My goal was an in-plane stress of 1.922 GPa for Al2Ni (I4/mmm), within 0.200 GPa, by adjusting the biaxial strain in the (001) plane. I did the calculations in SIESTA 5.4.2 at the RPBE level. Of all the settings, only -1, -0.5, +0.5 and +1 % are open to me for runs.

Starting at −0.5 %, I got a value of −0.669 GPa. The value so far was too low. Since more stretching needs more tensile stress, I knew which side to go to, and the next run at +1 % gave 2.021 GPa.

This meets the target of 1.922 GPa within the tolerance, and I ended the search after two runs. From an interpolation between the runs, I'd put the point of exactly 1.922 GPa at roughly +0.945 %.